This brief searches 12 crystals that contain molybdenum for a formation energy of -0.9051 eV/atom within 0.0200 eV/atom. Candidates are calculated one by one with PET-MAD-S 1.6+D3(BJ) in UPET. Earlier calculations give the following volume per atom for each candidate.

| candidate | structure | volume per atom (Å³) |
|---|---|---|
| MoSeS | P-3m1 | 19.249 |
| WMo3S8 | Pmm2 | 17.870 |
| MoAsF | R3m | 16.230 |
| MoTeSe | R3m | 22.729 |
| MoPBr | P6_3mc | 19.350 |
| Mo4Te2SeS5 | Pm | 20.047 |
| MgMoN2 | P6_3/mmc | 9.493 |
| W2Mo2Se3S5 | Cm | 18.844 |
| Mo2SeS3 | P2/m | 18.483 |
| Mo4Te2Se3S3 | Pm | 20.689 |
| WMoS4 | C2/m | 17.870 |
| Mo3Se2S4 | P1 | 18.846 |

In crystals that contain molybdenum, as earlier results show, a higher formation energy mostly accompanies a larger volume per atom. The search uses this as a guide.

Candidate one is Mo2SeS3: -0.9909 eV/atom.

Below target. Next is Mo4Te2SeS5, whose volume per atom is larger, at 20.047 Å³. It returns -0.8045 eV/atom.

By a linear estimate, the target corresponds to a volume per atom of about 19.203 Å³. Of the remaining candidates, MoSeS is closest at 19.249 Å³. Its result is -0.9032 eV/atom.

That matches the target of -0.9051 eV/atom within the tolerance, so this is the crystal looked for, found after three runs.